## Finding the biaxial strain in the (110) plane at which AlAgTe2 (I-42d) reaches a target strain normal to the plane

Question: at which biaxial strain in the (110) plane does the strain normal to the plane of AlAgTe2 (I-42d) reach -1.37 %, within 0.10 %? Calculations with AM05 in VASP answer it. Runs are possible only at -1.6, -0.8, +0.8 and +1.6 %.

Starting at -0.8 %, the calculation returns 0.71 %. The current result is too high. It is known that a crystal that is stretched in a plane usually gets thinner across it. This points to +1.6 %, which gives -1.33 %. That is within the tolerance. The search ends after two runs.